This section describes a search over 10 crystals that contain chromium. The target is a maximum zone-centre phonon frequency without LO shift of 274.6 cm⁻¹, with a tolerance of 20.0 cm⁻¹, and each maximum zone-centre phonon frequency without LO shift is computed with PBE in VASP, one candidate at a time. From earlier calculations, the mean nearest-neighbour distance of each candidate is already known. The values are listed below.

```
candidate,structure,mean nearest-neighbour distance (Å)
TiCrCN,P4/mmm,2.0797
CrAgSe2,R3m,2.5489
CrWSi4,Cmmm,2.5499
CrAgS2,R3m,2.4124
CrAgTe2,R3m,2.7432
K3LiCr2O8,P-3m1,1.9341
CrN,WC type,2.0188
CrAl3,Cu3Au type,2.7571
MnCrTe2,P4/mmm,2.8676
CrFeO3,R-3,1.9409
```

In crystals that contain chromium, as earlier results show, the maximum zone-centre phonon frequency without LO shift mostly decreases as the mean nearest-neighbour distance becomes larger. This served as our guide in the search.

The search begins with CrAgS2. Its maximum zone-centre phonon frequency without LO shift is 362.3 cm⁻¹. To bring the value down, we take CrAgSe2, which has a larger mean nearest-neighbour distance (2.5489 Å). This gives 264.4 cm⁻¹. That matches the target of 274.6 cm⁻¹, and the search stops after two runs.